### Candidate crystals of space group C2/m for a prescribed volume per atom

The search covers 11 crystals of space group C2/m. The target is a volume per atom of 18.5 Å³ with a tolerance of 0.2 Å³, and each candidate is calculated singly with r2SCAN in the unnamed plane-wave code.

For each candidate the mean atomic mass is known in advance, as listed below.

```
candidate  mean atomic mass (u)
Cd5HgO6                    71.6
Ag2Au3Sn                  154.2
LuGaO3                     58.5
LuScGa6N8                  46.9
Sr4TaRhO8                  54.5
MgZn3O4                    35.6
Ti4CoIr7                  133.0
HfCoNiSi2                  70.5
SnCO4                      32.5
Sc5GaN6                    31.5
Ca2TaN3                    50.5
```

For crystals of space group C2/m, those with a higher mean atomic mass have mostly shown a larger volume per atom in earlier results. The choice of the next candidate follows this pattern.

First, Sr4TaRhO8 is examined. Its volume per atom is 14.2 Å³.

Since the result is too low, a candidate with a higher mean atomic mass is chosen. Ti4CoIr7 has a mean atomic mass of 133.0 u and gives 15.3 Å³.

The result is below the target. Moving to a higher mean atomic mass leads to Ag2Au3Sn, whose mean atomic mass is 154.2 u. The calculation gives 18.5 Å³.

This is the crystal that was looked for. No further candidate needs to be examined.